Finding the strain along [001] under uniaxial stress at which Pb8Te3Se3S2 (Pmm2) reaches a given volume per atom

At what strain along [001] under uniaxial stress does the volume per atom of Pb8Te3Se3S2 (Pmm2) reach 32.34 Å³, to within 0.03 Å³? We answer this with calculations using SevenNet-l3i5 in SevenNet. We are restricted to the settings -1, 0, +1 and +2 %, and no other runs can be performed.

A first calculation at 0 % yields 31.86 Å³.

At this stage the value is too low. It is known that stretching a crystal usually gives it more volume, and so the setting +1 % should bring the value closer to the target. The run gives 32.09 Å³.

A straight line through the last two runs reaches the target at about +2.1 %. The nearest available setting is +2 %, and it gives 32.32 Å³.

Since this is close enough to the target of 32.34 Å³, no further runs are needed.